## Finding the share of Zr replaced by Sc that gives Zr6VTe2 (P-62m) a target lattice parameter c

This search asks at which share of Zr replaced by Sc the lattice parameter c of Zr6VTe2 (P-62m) reaches 3.984 Å, within 0.020 Å. r2SCAN calculations in VASP answer it. The data set contains runs at 0, 16.7, 66.7, 83.3 and 100 % only.

At 0 %, the first calculation yields 3.709 Å. The search opens at the extreme setting, and the result falls short of the target. Settings on one side are all that is left, and the next run, at 16.7 %, yields 3.748 Å. The last step goes the right way but not far enough, so the next run moves on to 66.7 %. It gives 3.908 Å. Drawing a straight line through the last two results, we expect the target at about 90 %. The run at 83.3 %, the nearest option, yields 3.980 Å. This value falls within the tolerance of the target, so the search ends here after four runs.